In this example we ask which of 13 crystals that contain tellurium has an effective hole mass of 0.18 mₑ, within 0.01 mₑ. The effective hole mass is calculated for one candidate at a time, using PBEsol in the unnamed plane-wave code. Earlier calculations have already given the minimum direct gap of every candidate. These values are collected in the following table.

| candidate | structure | minimum direct gap (eV) |
|---|---|---|
| Zn2Cd2Te3Se | C2 | 0.8 |
| Zn5CdTe6 | P31m | 1.1 |
| ZnCd4Te4Se | I-4m2 | 0.6 |
| LiAgB2Te4 | I-4 | 1.4 |
| MgZn3Te4 | P6_3mc | 1.4 |
| MgZn3Te2Se2 | P3m1 | 0.4 |
| Mg2ZnCdTe4 | P3m1 | 1.1 |
| Zn4BeTe2Se3 | Imm2 | 1.2 |
| Zn2TeSe | P2 | 0.4 |
| Zn3Te2Se | I-4m2 | 1.0 |
| PbTe | rock salt | 0.6 |
| LiInTe2 | I-42d | 1.5 |
| Pb6TeSe5 | P-6m2 | 0.8 |

Among crystals that contain tellurium, a larger minimum direct gap has mostly gone together with a larger effective hole mass in earlier results. This helps us decide which candidate to try next. We begin with Zn2TeSe. Its effective hole mass comes out as 0.11 mₑ. This is too low, so we next choose a crystal with a larger minimum direct gap: Zn2Cd2Te3Se, whose minimum direct gap is 0.8 eV. It gives 0.16 mₑ. A straight line through the last two results places the target at a minimum direct gap of about 1.0 eV. Of the remaining candidates, Zn3Te2Se comes nearest, with 1.0 eV, and it gives 0.18 mₑ. Its value matches the target of 0.18 mₑ within the tolerance, so this crystal is the one we sought.